Finding a crystal with a chosen change in volume per atom among point defects in crystals that contain gallium

The question here is which of 9 point defects in crystals that contain gallium has a change in volume per atom of 1.535 %, within 0.040 %. We calculate the change in volume per atom for one candidate at a time, using WC in GPAW 26.7.0.

Earlier calculations provide the distance to the site's neighbours of every candidate, as summarized in the following table.

```json
[
  {"candidate": "Ga2AsP", "crystal structure": "R3m", "defect": "25% S", "mean distance to neighbours (Å)": 2.48},
  {"candidate": "AlGa5Sb3P3", "crystal structure": "P3m1", "defect": "20% Ge", "mean distance to neighbours (Å)": 2.50},
  {"candidate": "GaN", "crystal structure": "zinc blende", "defect": "Ge-doped, cell of 32 atoms", "mean distance to neighbours (Å)": 1.91},
  {"candidate": "Ga4As3P", "crystal structure": "Pm", "defect": "16.7% Ge", "mean distance to neighbours (Å)": 2.43},
  {"candidate": "GaAl3N4", "crystal structure": "P3m1", "defect": "Ge-doped, cell of 32 atoms", "mean distance to neighbours (Å)": 1.95},
  {"candidate": "Ga3In3As5P", "crystal structure": "Pmm2", "defect": "Sn-doped, cell of 24 atoms", "mean distance to neighbours (Å)": 2.61},
  {"candidate": "GaP", "crystal structure": "zinc blende", "defect": "Sn-doped, cell of 32 atoms", "mean distance to neighbours (Å)": 2.53},
  {"candidate": "Ga2CuAsS2", "crystal structure": "I-4m2", "defect": "In-doped, cell of 30 atoms", "mean distance to neighbours (Å)": 2.53},
  {"candidate": "GaCuTe2", "crystal structure": "I-42d", "defect": "25% Ge", "mean distance to neighbours (Å)": 2.75}
]
```

For point defects in crystals that contain gallium, earlier calculations show that the change in volume per atom is mostly larger where the distance to the site's neighbours is larger. We made use of this trend when choosing candidates. The first candidate is In-doped Ga2CuAsS2, and its change in volume per atom comes out as 1.436 %. The result is below the target. We therefore pick Sn-doped Ga3In3As5P, whose distance to the site's neighbours is larger at 2.61 Å, and obtain 1.188 %. Here the result for Sn-doped Ga3In3As5P went against the trend in distance to the site's neighbours, moving away from the target. We take this into account and continue. To bring the value up, we take GaCuTe2 with 25% Ge, which has a larger distance to the site's neighbours (2.75 Å). This gives 1.545 %. That matches the target of 1.535 %, and the search stops after three runs.